# Which of the crystals of the NiAs type has the wanted density of states near the Fermi level

Which of 8 crystals of the NiAs type has a density of states near the Fermi level of 0.41 states/eV per atom, within 0.01 states/eV per atom? The density of states near the Fermi level is calculated for one candidate at a time, with rSCAN in VASP. Relaxation of the structures was done earlier, with PBEsol. The mean atomic mass is known for all candidates. It is listed below.

| candidate | mean atomic mass (u) |
|---|---|
| CoAs | 66.93 |
| CrAs | 63.46 |
| AlSb | 74.37 |
| FeAs | 65.38 |
| CrSb | 86.88 |
| CrP | 41.48 |
| MoAs | 85.44 |
| NiAs | 66.81 |

Among crystals of the NiAs type, a higher mean atomic mass mostly goes with a lower density of states near the Fermi level. This follows from earlier results and guides the search.

We start with CoAs, which gives 0.58 states/eV per atom. The result is above the target. The next choice is MoAs, with a higher mean atomic mass of 85.44 u. It gives 0.46 states/eV per atom. Too high. A crystal with a higher mean atomic mass is next. CrSb has 86.88 u and gives 0.41 states/eV per atom. The value fits the target within the tolerance. The search ends after three runs.